For HfSiC2 (P3m1), the thickness of a film with (11-20) faces is sought at which the electron affinity equals 3.27 eV to within 0.04 eV. The runs use WC in GPAW 26.7.0. Before these calculations, the structures were relaxed with r2SCAN. Calculations can be done at 5, 6.7, 8.4 and 10.1 Å and at no other setting.

At 6.7 Å, the first run gives 2.66 eV. The value is too low. Since a single run does not show the direction, a second one follows at 5 Å and gives 3.27 eV. With this value the target of 3.27 eV is met, and no further run is needed.